Searching crystals that contain arsenic for a crystal with the density I need

The question is which of 13 crystals that contain arsenic has a density of 5.8 g/cm³, within 0.1 g/cm³. The density is calculated for one candidate at a time with PET-OMAD-S+D3(BJ) in UPET 0.3.1. The mean atomic mass is already known for every candidate and is listed below.

```
candidate     structure  mean atomic mass (u)
Al5GaAs6          P-4m2                  54.5
GaAs        zinc blende                  72.3
NaAsTeSe           P3m1                  76.1
Al2In5As6N         Imm2                  78.0
Al3InSb3As          R3m                  79.5
AlBAsN              R3m                  31.7
Ga2InSbAs2         Imm2                  87.6
Si3As2O9         P6_3/m                  27.0
Ga5SbAs4             Cm                  77.0
AlInAs2             R3m                  72.9
SbAsTe2Se           R3m                 106.2
Al2Ga2AsP3         Amm2                  45.2
AlIn2As3           P3m1                  80.2
```

Among crystals that contain arsenic, earlier results indicate that a higher mean atomic mass usually goes with a higher density. That trend is used to guide the search. Starting with Si3As2O9, the calculation gives 3.5 g/cm³. The value falls short, so the next choice is AlIn2As3, whose mean atomic mass of 80.2 u is higher. Its result is 5.2 g/cm³. From a straight line through the last two points, the target should lie at a mean atomic mass of around 99.0 u. SbAsTe2Se, at 106.2 u, is the closest of those left and gives 6.8 g/cm³. A straight line through the last two results puts the target at a mean atomic mass of about 90.0 u. Of the remaining candidates, Ga2InSbAs2 comes closest at 87.6 u, and it gives 5.7 g/cm³. This is the one we were after, which ends the search after four runs.